Here we have 8 crystals with the antifluorite structure. We want one whose longitudinal speed of sound is 4.51 km/s, give or take 0.10 km/s. The runs use PET-MAD-S 1.6 in UPET 0.3.1, one candidate at a time.

For each candidate, earlier calculations provide the mean nearest-neighbour distance. The following table collects them.

| candidate | mean nearest-neighbour distance (Å) |
|---|---|
| Be2C | 1.8734 |
| Zn2Pt | 2.5674 |
| In2Pt | 2.7746 |
| In2Au | 2.8467 |
| Al2Cu | 2.4949 |
| Al2Pt | 2.5609 |
| Al2Pd | 2.5620 |
| Mg2Ge | 2.7570 |

The mean nearest-neighbour distance helps us here. In earlier results for crystals with the antifluorite structure, crystals with a larger mean nearest-neighbour distance mostly had a lower longitudinal speed of sound.

First we calculate Mg2Ge. Its longitudinal speed of sound is 6.10 km/s. This is too high. So we pick a crystal with a larger mean nearest-neighbour distance: In2Au, with 2.8467 Å. It gives 2.89 km/s. Linear estimate puts the mean nearest-neighbour distance at about 2.8014 Å, so In2Pt (2.7746 Å) is next. It gives 3.31 km/s. The search is over, and it found nothing. By the results and the search rule, the mean nearest-neighbour distance of the wanted crystal should be between 2.7570 Å and 2.7746 Å. No untried candidate has a value there. The best result was that of In2Pt, which gave 3.31 km/s.